Selecting among crystals of space group P3m1 by effective hole mass

The aim here is to find which of 9 crystals of space group P3m1 has an effective hole mass of 0.329 mₑ within 0.020 mₑ, calculating the effective hole mass with r2SCAN in VASP for one candidate at a time. Known from earlier work, the minimum direct gap of each candidate appears in the table below.

| candidate | minimum direct gap (eV) |
|---|---|
| ZnSiN2 | 1.177 |
| WSi2GeO8 | 2.712 |
| AlInAs2 | 1.077 |
| GaIn2SbP2 | 0.415 |
| ZnHgPbSe3 | 1.082 |
| Mg5HgTe3S3 | 0.728 |
| ZrHfTiO6 | 2.422 |
| ZrSi7C8 | 0.895 |
| Al6Sb3As2P | 0.840 |

For crystals of space group P3m1, previous results indicate that the effective hole mass is mostly larger when the minimum direct gap is larger, and the search made use of this.

The first calculation, for ZnHgPbSe3, gives an effective hole mass of 0.588 mₑ. Being too high, the result leads to Al6Sb3As2P, a candidate with a smaller minimum direct gap of 0.840 eV. Its calculation gives 0.291 mₑ. A straight line through the last two results puts the target at a minimum direct gap of about 0.871 eV. Of the candidates left, ZrSi7C8 comes nearest, at 0.895 eV, and it gives 0.336 mₑ. This crystal meets the target within the tolerance and ends the search.